Which of 10 crystals that contain oxygen reaches a minimum direct gap of 1.460 eV, within 0.200 eV? We compute candidates one by one using BLYP in VASP 6.6.1. Each candidate comes with a known mean atomic mass, as follows:

\begin{tabular}{lr}
\hline
candidate & mean atomic mass (u) \\
\hline
Li2O (antifluorite) & 10.0 \\
HfGeO4 (Cmmm) & 52.5 \\
MgO (rock salt) & 20.2 \\
GeO2 (rutile) & 34.9 \\
SnPbO3 (cubic perovskite) & 74.8 \\
Al3BiO6 (R3) & 38.6 \\
Al3GaO6 (R3) & 24.7 \\
Ba2TiSnO6 (Pmm2) & 53.7 \\
SnO2 (rutile) & 50.2 \\
AlInO3 (Cc) & 38.0 \\
\hline
\end{tabular}

Earlier results for crystals that contain oxygen show that those with a higher mean atomic mass mostly have a smaller minimum direct gap. This guides the choice of candidates. First candidate: Ba2TiSnO6. Its minimum direct gap comes out at 1.845 eV. That is too high, so we move to a crystal with a higher mean atomic mass: SnPbO3, at 74.8 u. It gives 1.582 eV. This is the crystal we want, and the search ends.